This record addresses the following question: at which biaxial strain in the (0001) plane does the mean nearest-neighbour distance of CaZnCdSb2 (P3m1) reach 2.922 Å, within 0.004 Å? The answer is determined by calculations with PBEsol in CP2K. The search is restricted to the computed settings, namely -2, -1, 0, +1 and +2 %.

Starting at 0 %, the value obtained is 2.883 Å. As stretching a crystal usually moves its atoms apart, and the value obtained so far was too low, the search continued with +2 %. The result was 2.923 Å. This value lies within the tolerance of the target, and the search stops after two runs.